Target density in crystals of two elements: candidate search

Target: a density of 8.373 g/cm³, within 0.200 g/cm³, among 9 crystals of two elements. Candidates are calculated one at a time with revPBE+D3(BJ) in VASP 6.6.1.

Known mean atomic mass for all candidates:

```
candidate    structure  mean atomic mass (u)
PbSe         rock salt                   143
BP         zinc blende                    21
SiO          CsCl type                    22
ZrAs            P6/mmm                    83
HgSe       zinc blende                   140
MgO          rock salt                    20
TiAl3           I4/mmm                    32
MoS2               R3m                    53
NaCl         rock salt                    29
```

Guide for the choice: in earlier results on crystals of two elements, those with a higher mean atomic mass mostly had a higher density.

HgSe is calculated first: 7.946 g/cm³.

That is too low. Next comes a crystal with a higher mean atomic mass: PbSe, at 143 u. It gives 8.334 g/cm³.

This crystal is the one sought. Search complete.